Here the task is to pick, out of 15 films that contain sulfur, one whose work function is 3.1 eV, within 0.1 eV. Each candidate is run separately with PBE in VASP.

For each candidate, the mean nearest-neighbour distance is available from earlier calculations:

```
candidate         crystal structure                    film  mean nearest-neighbour distance (Å)
PdSbS(001)                    P2_13                   9.4 Å                                 2.49
Ir5S2O8(100)                      –  11 Å, S at the surface                                 2.01
ZnCuS2(010)                  Pmc2_1                  13.0 Å                                 2.27
CuS2(001)                      Pa-3                  11.6 Å                                 2.17
PtTeS(11-20)                   P3m1                   7.7 Å                                 2.44
Ru2Sb2TeS(001)                 P2_1                   6.0 Å                                 2.43
Ir3Te4S2(100)                     –  10 Å, S at the surface                                 2.52
EuS(001)                  rock salt                   5.8 Å                                 2.87
ReTeS(001)                    F-43m                  15.2 Å                                 2.49
NbPS(001)                      Immm                  12.0 Å                                 2.46
Ba2Ta2S5O(10-10)                  –  12 Å, O at the surface                                 2.50
Eu2TeS(110)                  P4/mmm                   6.2 Å                                 2.96
CuAsS(001)                     Pnma                   8.2 Å                                 2.22
Ni2SeS(11-20)                 P-6m2                   5.4 Å                                 2.29
Pd4S(100)                   P-42_1c                  10.4 Å                                 2.32
```

To pick the next candidate, it helps that earlier results for films that contain sulfur show the work function mostly falling as the mean nearest-neighbour distance rises: a larger mean nearest-neighbour distance tends to mean a smaller work function.

I began with Ru2Sb2TeS(001) and got a work function of 4.0 eV. To bring the value down, Ir3Te4S2(100) is next, as its mean nearest-neighbour distance is larger (2.52 Å). The result is 5.3 eV. Against expectation, Ir3Te4S2(100) lands further from the target, which shows that mean nearest-neighbour distance isn't the only factor. With the last result too high, Eu2TeS(110) follows (mean nearest-neighbour distance 2.96 Å, which is larger), and it gives 3.0 eV. Close enough: this is the crystal that was wanted.